**NaLiTe2 (P6_3/mmc): finding the biaxial strain in the (0001) plane that gives the wanted strain normal to the plane**

At what biaxial strain in the (0001) plane does the strain normal to the plane of NaLiTe2 (P6_3/mmc) reach 0.6 %, within 0.1 %? We answer this with PBE calculations in SIESTA 5.4.2. Keep the available settings in mind. They are -1.5, -0.75, +0.75 and +1.5 %, and nothing in between.

At +1.5 %, the first run gives -0.3 %. The last value was too low. Since a crystal that is stretched in a plane usually gets thinner across it, the right move is toward -0.75 %. The result there is 0.3 %. The linear estimate from the last two runs is about -1.88 %. The nearest setting is -1.5 %. There we get 0.6 %. Good, that is within the tolerance. No more runs are needed.